Below, the pressure is varied for Lu2TlAg (Heusler) until its volume per atom lies within 0.1 Å³ of 22.2 Å³. The calculations were done in GPAW with PBEsol. Results can be looked up for the settings 0, 1.5, 3, 4.5 and 6 GPa, but not for any intermediate setting.

A first calculation at 1.5 GPa yields 22.7 Å³. The value so far is too high. Since pressure lowers the volume per atom, the next run moves to 4.5 GPa, which gives 21.9 Å³. From a linear estimate based on the last two runs, the target should lie at about 3.4 GPa. Running at 3 GPa, the closest available setting, gives 22.3 Å³. At 3 GPa we get 22.3 Å³, which is close enough to 22.2 Å³. The search is finished after three runs.